## Searching over share of Pd replaced by Ru for a target transverse speed of sound in Pd (fcc)

For Pd (fcc), we look for the share of Pd replaced by Ru that gives a transverse speed of sound of 3.768 km/s (within 0.070 km/s). Calculations with PBEsol in Quantum ESPRESSO will tell us. Keep in mind that we cannot pick any setting we like. Runs exist for 0, 25, 50, 75 and 100 % and nothing else.

Our starting point is 100 %. There the value is 3.973 km/s.

The first run sat at the edge of the available settings. Its result was too high, so every remaining candidate lies on one side. We try 50 % and get 3.234 km/s.

Fit a straight line to the last two points. The target falls at roughly 86 %. So we run at 75 %, the nearest setting. We get 3.793 km/s.

This is within the tolerance, and the search ends. In total we made three runs.